Which biaxial strain in the (001) plane brings the density of Zr3HfO8 (P-4m2) to 6.829 g/cm³, within 0.020 g/cm³? PBE calculations in VASP give the answer. Settings are limited to -1.5, 0, +1.5 and +3 %.

The first run, at 0 %, gives 7.001 g/cm³. The current result is too high. This points to +3 %, because stretching a crystal usually lowers its density, and the run at +3 % gives 6.668 g/cm³. Drawing a straight line through the last two results puts the target near +1.5 %. The closest available setting is +1.5 %, which gives 6.834 g/cm³. The result is within tolerance, which ends the search after three runs.